The question was which of these 16 crystals of three elements has a mean nearest-neighbour distance of 2.82 Å, give or take 0.03 Å. I ran the candidates one by one with PBEsol in VASP 6.6.1. These are the known mean atomic masses of the candidates:

| candidate | structure | mean atomic mass (u) |
|---|---|---|
| FeCo2Si6 | P-3m1 | 38.0 |
| LaFeO3 | P3m1 | 48.6 |
| NbWMo5 | Fmm2 | 108.1 |
| NbGe2Sb | R3m | 90.0 |
| Li2CuGe | F-43m | 37.5 |
| AlCoCu | Imma | 49.8 |
| Au2PdSn | Heusler | 154.8 |
| TaNbN2 | C2 | 75.5 |
| MgCr2Se4 | spinel | 63.5 |
| MgNiH2 | P4/mmm | 21.3 |
| YAuSe2 | P3m1 | 111.0 |
| AlGa4P5 | I-4m2 | 46.1 |
| Si3Ge4Pb | Pmm2 | 72.7 |
| MnZnAs | P4/nmm | 65.1 |
| MnAlCo2 | Pm-3m | 49.9 |
| Zr4Cu3Ir | P4/mmm | 93.5 |

The choice follows a trend seen for crystals of three elements: where the mean atomic mass is higher, the mean nearest-neighbour distance is mostly larger too. The first run was for AlGa4P5. It gave a mean nearest-neighbour distance of 2.36 Å. That falls short. A crystal with a higher mean atomic mass should help, so I ran NbWMo5, whose mean atomic mass is 108.1 u. It gave 2.71 Å. Too low. Next was YAuSe2, with a higher mean atomic mass of 111.0 u. The result was 2.67 Å. The result for YAuSe2 moved away from the target, against the rule of thumb. So mean atomic mass isn't all that counts. I carried on with the search. To raise the result, the search moves to a higher mean atomic mass, choosing Au2PdSn (154.8 u). Its result is 2.83 Å. This one fits, so I stopped here.